# Search over biaxial strain in the (001) plane for a wanted minimum direct gap of ZrSnPb2O6 (I4mm)

For ZrSnPb2O6 (I4mm), the biaxial strain in the (001) plane was sought at which the minimum direct gap equalled 2.628 eV to within 0.008 eV. The runs used PBE in the unnamed code. Only the settings -0.5, 0, +0.5 and +1 % were available for the runs.

Starting at 0 %, the calculated value was 2.685 eV. The value was above the target. Since one run gave no direction, a second run followed at −0.5 %, giving 2.742 eV.

Following a straight line through the last two points, the target was expected at about +0.50 %. The next run, at +0.5 %, gave 2.629 eV. This was within the tolerance of the target, and the search ended after three runs.